Screening crystals of space group R3 for a specified effective electron mass

It was to be found which of 9 crystals of space group R3 reaches an effective electron mass of 0.285 mₑ, within 0.007 mₑ. For this, the candidates were calculated one at a time with RPBE, using SIESTA. Before these calculations, the structures were relaxed with PBE. The minimum direct gap of each candidate is known from earlier calculations and is listed below.

| candidate | minimum direct gap (eV) |
|---|---|
| LuAl2GaO6 | 3.86 |
| Zn2GeSnO6 | 1.90 |
| Al2GaInO6 | 3.16 |
| MgZnSiGeO6 | 3.60 |
| ScIn3O6 | 2.19 |
| Mg2GeSnO6 | 3.16 |
| AlIn3O6 | 1.73 |
| GaIn3O6 | 1.33 |
| NaLiTaNbO6 | 3.18 |

The candidates were chosen with the help of earlier results for crystals of space group R3, in which a larger minimum direct gap mostly goes together with a larger effective electron mass.

1. First, ScIn3O6 was calculated, with a result of 0.267 mₑ.
2. To bring the result up, Al2GaInO6 was taken next, as its minimum direct gap of 3.16 eV is larger. It gave 0.286 mₑ.

With this value the target of 0.285 mₑ is reached within the tolerance, and this crystal was taken as the answer after two runs.